Finding the volume per atom that sets the pressure of Fe (diamond)

At what volume per atom does the pressure of Fe (diamond) reach 29 GPa, to within 2 GPa? We answer this with calculations using r2SCAN in the unnamed plane-wave code. Runs are available at 12.256, 13.928, 14.484, 15.042 and 15.599 Å³ only, so the answer must be sought among these settings.

At 15.042 Å³ the calculation gives −11 GPa.

As the current value is too low and a smaller volume means a higher pressure, the search moves to 13.928 Å³. This gives 0 GPa.

The direction was correct but the distance too small, so 12.256 Å³ comes next, giving 29 GPa.

This lies within the tolerance, so we are finished after three runs.